Using UPET 0.3.1 with PET-OMAD-S, we calculate the elastic constant C13 of 12 crystals of three elements one at a time, until one reaches 95.45 GPa within 7.00 GPa.

Earlier calculations provide the mean nearest-neighbour distance of every candidate, which we collect here.

\begin{tabular}{lrr}
\hline
candidate & structure & mean nearest-neighbour distance (Å) \\
\hline
YAlN2 & R-3m & 2.1972 \\
Ta5NbC6 & P-3m1 & 2.2166 \\
InBN2 & P-4m2 & 1.7773 \\
CdSiN2 & P3m1 & 1.8326 \\
Al5AsP4 & I-4m2 & 2.3807 \\
Nb3Ru2N5 & R-3m & 2.1288 \\
AgHF2 & R-3m & 1.4682 \\
BaFe2P2 & I4/mmm & 2.4030 \\
CaZn2As2 & P-3m1 & 2.5982 \\
Al5Sb4As & P4/mmm & 2.9737 \\
Al3Cu3Ir2 & P-6m2 & 2.4452 \\
KZn4As3 & P4/mmm & 2.6332 \\
\hline
\end{tabular}

Earlier results for crystals of three elements show that those with a larger mean nearest-neighbour distance mostly have a lower elastic constant C13. We use this to guide the choice of candidates.

1. Our starting candidate is Al5Sb4As. Its elastic constant C13 turns out to be 52.55 GPa.
2. The result is below the target. We therefore choose a candidate with a smaller mean nearest-neighbour distance, namely KZn4As3 at 2.6332 Å, and obtain 18.46 GPa.
3. For KZn4As3, the value went the wrong way, contrary to the rule of thumb. The mean nearest-neighbour distance evidently does not decide everything, and the search goes on. We are below the target, and a crystal with a smaller mean nearest-neighbour distance comes next: Nb3Ru2N5, at 2.1288 Å. Its result is 197.13 GPa.
4. The last two results give a linear estimate. The target should lie at a mean nearest-neighbour distance of about 2.4159 Å. Among those left, BaFe2P2 is closest at 2.4030 Å. It yields 44.95 GPa.
5. From a linear estimate based on the last two runs, the target should lie at a mean nearest-neighbour distance near 2.3120 Å. The closest candidate left is Al5AsP4, with 2.3807 Å. Its result is 61.16 GPa.
6. This is too low, so we turn to a crystal with a smaller mean nearest-neighbour distance: YAlN2, whose mean nearest-neighbour distance is 2.1972 Å. It gives 94.96 GPa.

With this, the target of 95.45 GPa is met, and the search among the crystals ends.